Among 14 crystals of space group F-43m, we seek one whose volume per atom is 11.4 Å³ within 0.8 Å³, calculating candidates one by one with PBEsol in VASP.

The following table lists the known mean atomic mass of all candidates.

| candidate | mean atomic mass (u) |
|---|---|
| NaLaTiTaO6 | 48.7 |
| BaMgAgN | 70.9 |
| CsRbAgBiCl6 | 74.8 |
| MgTiGaIr | 83.5 |
| MnFeCoSn | 72.1 |
| CaTiSnPbO6 | 51.0 |
| CsKInAgBr6 | 87.4 |
| Co2AgSn | 86.1 |
| MgFe4NiO8 | 31.0 |
| LuScGaAu | 121.7 |
| LiInFe4O8 | 33.8 |
| SrCaScReO6 | 45.5 |
| Li2AlRh | 35.9 |
| MnIn4FeO8 | 49.9 |

For crystals of space group F-43m, previous results indicate that the volume per atom tends to be larger when the mean atomic mass is higher. This tendency informs which candidate is tried.

1. Starting with Li2AlRh, one obtains a volume per atom of 13.1 Å³.
2. The next candidate, MgFe4NiO8, has a lower mean atomic mass, namely 31.0 u, since the last result was too high. Its value is 9.3 Å³.
3. To raise the result, a candidate with a higher mean atomic mass is needed, and LiInFe4O8 (33.8 u) is calculated next, giving 10.8 Å³.

The target of 11.4 Å³ is matched to within the tolerance, and the search among the crystals stops here.